### Determination of the biaxial strain in the (100) plane that yields a prescribed density in TiFe2O5 (Cmcm)

The aim is a density of 4.34 g/cm³ for TiFe2O5 (Cmcm), with a tolerance of 0.01 g/cm³. The required biaxial strain in the (100) plane is located by a series of PBEsol calculations in VASP 6.6.1. The settings considered here are restricted to -1.5, 0, +1.5 and +3 %.

Starting at 0 %, the calculation gives 4.42 g/cm³. It is known that stretching a crystal usually lowers its density. With the current value too high, the calculation was therefore repeated at +1.5 %, which yielded 4.36 g/cm³. The previous step fell short in the right direction. The next run is therefore made at +3 %, giving 4.30 g/cm³. The search therefore ends without a suitable setting. Although 4.34 g/cm³ is bracketed by the results for +1.5 % and +3 %, neither is close enough. +1.5 % comes nearest, giving 4.36 g/cm³. By linear interpolation, the target would be reached at about +2.0 %.